**Crystals of space group F-43m screened for a target maximum zone-centre phonon frequency without LO shift**

There are 11 crystals of space group F-43m to choose from. We look for one with a maximum zone-centre phonon frequency without LO shift of 108.47 cm⁻¹, within 20.00 cm⁻¹. The maximum zone-centre phonon frequency without LO shift is calculated with SevenNet-l3i5 in SevenNet 0.13.0, one candidate at a time.

The table below lists the candidates with their known mean atomic mass.

```
candidate   mean atomic mass (u)
NbMnTlCo                     103
Li2GaAu                       70
LaCdCuAu                     128
GaNiCuAg                      75
HfTaW4                       182
BaZrNbSnO6                    54
ZnIn4CdO8                     55
GdCdHgPt                     166
CuPdPtSn                     121
BaCaGaRuO6                    44
Al4CdSnO8                     33
```

Earlier data on crystals of space group F-43m help here. In these, the maximum zone-centre phonon frequency without LO shift is mostly lower where the mean atomic mass is higher. This tells us which candidate to try.

First comes NbMnTlCo. The calculated maximum zone-centre phonon frequency without LO shift is 187.77 cm⁻¹. Too high. We move to a higher mean atomic mass and choose CuPdPtSn (121 u). The result is 166.72 cm⁻¹. The last two results give a linear estimate. The target should lie at a mean atomic mass of about 171 u. Among those left, GdCdHgPt is closest at 166 u. It yields 105.60 cm⁻¹. The tolerance is met. We have found the crystal we were looking for.